# Setting the lattice parameter c of WMoS4 (P-6m2) through the pressure

The task was to find, by calculation with PET-OMAD-S+D3(BJ) in UPET 0.3.1, the pressure at which WMoS4 (P-6m2) has a lattice parameter c of 11.611 Å within 0.008 Å. Keep in mind that we can run it at 0, 0.5, 1 and 1.5 GPa, and at no other setting.

At 0 GPa, the first calculation gave 11.721 Å.
Up to now the value is too high. It is known that pressure usually shortens the lattice parameters. Following that, the search moves on to 0.5 GPa, where the result is 11.675 Å.
A linear estimate from the last two runs gives about 1.20 GPa. The next run was therefore at 1 GPa, the nearest available setting, with a result of 11.632 Å.
That is an improvement, but not yet enough, so the next setting was 1.5 GPa, further in the same direction. It gave 11.593 Å.
The closest result comes from 1.5 GPa, at 11.593 Å, and it still lies outside the tolerance. The target of 11.611 Å sits between the results for 1 GPa and 1.5 GPa, two neighbouring settings, and a straight line between those results would reach it at about 1.27 GPa.